Tuning the pressure to reach a chosen melting point for TiC (rock salt)

Task: find the pressure that gave TiC (rock salt) a melting point of 3375 K, to within 10 K. The calculations were done with r2SCAN in VASP. Melting was simulated with a machine-learned potential, and the result corrected to r2SCAN. Only 0, 2, 4 and 8 GPa were open to calculation, so the answer had to be chosen from among these values.

The first run, at 0 GPa, gave 3286 K.

With the first run at the end of the available range and its result too low, every remaining candidate lay on one side. We took 2 GPa next and obtained 3314 K.

From the last two runs, a linear estimate put the target at about 6.4 GPa. The nearest setting we could use was 8 GPa. It gave 3481 K.

A straight line through the last two runs reached the target at about 4.2 GPa. The nearest available setting was 4 GPa, which gave 3374 K.

The result was close enough to 3375 K, within the tolerance, and the search stopped here.

The table below lists every run described above, in the order in which it was carried out.

```
pressure (GPa)  melting point (K)
0                            3286
2                            3314
8                            3481
4                            3374
```